To find the share of In replaced by Ga that brings the in-plane Young's modulus of InTe (single layer) to 30.2 N/m (within 0.9 N/m), I ran a series of SevenNet-0 calculations in SevenNet 0.13.0. Runs are only possible at 0, 25, 50 and 100 %, so I'll stick to those.

At 100 % the first calculation gives 47.8 N/m.
With the first run placed at one end of the range of settings and its result too high, all remaining candidates lie on a single side. Among them, 25 % comes next, and it gives 30.0 N/m.
That meets the target within the tolerance, after two runs.
I'd expect exactly 30.2 N/m at around 25.8 %, interpolating between the runs.